# The share of Ti replaced by Sn at which TiO2 (rutile) reaches a target refractive index

The task: find the share of Ti replaced by Sn at which TiO2 (rutile) has a refractive index of 2.63, to within 0.03. We compute with PBEsol in VASP 6.6.1. Runs are possible at 0, 25, 50 and 75 %, and at no other setting.

The search begins at 75 %, which gives 2.27. The run at the extreme setting returns a value below the target. This leaves settings on one side only, and the next candidate there is 50 %. It yields 2.44. A linear estimate puts the target at about 22 %. The closest available setting is 25 %, which yields 2.61. That is close enough to the target 2.63, and the search ends. It takes three runs in total.